Which thickness of a film with (11-20) faces gives GaBN2 (P3m1) the minimum direct gap we want

What thickness of a film with (11-20) faces puts the minimum direct gap of GaBN2 (P3m1) at 1.95 eV? Within 0.03 eV is good enough. We try settings one by one with PBEsol in VASP. The choices are 4.3, 5.7, 7.2 and 8.6 Å. Those are the only settings we can run.

At 4.3 Å, the result is 1.56 eV. That's our starting point.

The first run used the extreme setting. Its value came out too low. That leaves one direction. We try 5.7 Å and get 1.95 eV.

This one is within the tolerance. So we are finished. It took two runs.